Exercise: find the biaxial strain in the (001) plane for which the density of Sr2TiNbO6 (P4/mmm) equals 5.56 g/cm³ to within 0.01 g/cm³. We use PBE, as implemented in Quantum ESPRESSO. The allowed settings are -3, -2, -1 and 0 %, and no others.

Start with a run at 0 %. This gives 5.32 g/cm³. We have a value that is too low. It is known that stretching a crystal usually lowers its density. That points the search toward -1 %. With -1 % we obtain 5.40 g/cm³. The linear estimate is -3.0 %. Of the available settings, -3 % is nearest. It yields 5.56 g/cm³. That is close enough to 5.56 g/cm³. No further run is needed.